Finding a crystal with a chosen mean nearest-neighbour distance among crystals of three elements

The question here is which of 13 crystals of three elements has a mean nearest-neighbour distance of 2.4071 Å, within 0.0300 Å. The mean nearest-neighbour distance is calculated one candidate at a time with PBE0 in the unnamed plane-wave code. To guide the choice, the table below gives the known mean atomic mass of every candidate.

| candidate | structure | mean atomic mass (u) |
|---|---|---|
| ZnHgSe2 | Cm | 105.98 |
| TaVO5 | P-1 | 44.56 |
| HfTi3O8 | Immm | 37.51 |
| TiNiGe | half-Heusler | 59.73 |
| InSbF6 | R-3 | 43.82 |
| Ga2In5As7 | R3m | 88.43 |
| CdGeP2 | I-42d | 61.75 |
| CaPbO3 | R-3 | 59.05 |
| ZnPbP2 | I-42d | 83.63 |
| TiSnO4 | I-4m2 | 38.43 |
| InCuSe2 | I-42d | 84.08 |
| Ti3SnO8 | C222 | 32.53 |
| Sn5PbS6 | C2/m | 82.76 |

In earlier results for crystals of three elements, crystals with a higher mean atomic mass were mostly found to have a larger mean nearest-neighbour distance. This is taken into account when selecting the next candidate.

A first calculation, for InSbF6, yields 2.0328 Å.

That is below the target, so we choose CdGeP2, whose mean atomic mass of 61.75 u is higher. It gives 2.3921 Å.

Since this is within the tolerance of the target, no further crystals need to be examined.